The aim here is to find the biaxial strain in the (0001) plane at which the mean nearest-neighbour distance of LiNbO3 (R-3) reaches 1.9164 Å, within 0.0010 Å. The calculations use PBEsol in VASP 6.6.1. Only the settings -2.25, -1.5, -0.75 and 0 % were available for the calculations.

Our first run is at 0 %, and it comes out at 1.9362 Å. The value so far is too high. Since stretching a crystal usually moves its atoms apart, the next setting should lie on the side that corrects this, so we try -0.75 %, which gives 1.9292 Å.

Drawing a straight line through the last two results, we expect the target at about -2.12 %. The nearest setting we can use is -2.25 %. It gives 1.9157 Å. Since the result now agrees with the target within the tolerance, no further runs are needed.